Calculations with PET-OMAD-S in UPET determine the share of Cl replaced by Br at which CsCdCl3 (cubic perovskite) has a volume per atom of 29.189 Å³, to within 0.300 Å³. Runs are available only at 0, 33.3, 66.7, 83.3 and 100 %.

The first run, at 83.3 %, gives 32.184 Å³. Above target, direction not yet known. A second run at 100 % yields 32.975 Å³. By a linear estimate the target lies at about 20 %. The next run is at the nearest available setting, 33.3 %: 29.800 Å³. Right direction, too short a step. The next run, at 0 %, gives 28.217 Å³. The search stops with no accepted setting. The results for 0 % and 33.3 %, which are neighbouring settings, enclose the target of 29.189 Å³, but both miss the tolerance. 33.3 % gives the nearest value, 29.800 Å³. A linear estimate places the target near 20 %.